Share of Ag replaced by Pd needed for a given volume per atom in Ag5Hg4 (I4/mmm)

Ag5Hg4 (I4/mmm): the share of Ag replaced by Pd that gives a volume per atom of 17.98 Å³ within 0.10 Å³ is sought. Each run uses r2SCAN in VASP. The grid of settings is fixed at 0, 20, 60, 80 and 100 %, so every run has to use one of these.

Run 1: 60 %, result 18.29 Å³. The value is above target. To find the direction, a second run at 20 % gives 19.20 Å³. Straight-line estimate: 74 %. Next run at 80 %, the nearest available, returns 17.92 Å³. This result is close enough to 17.98 Å³, and the search ends.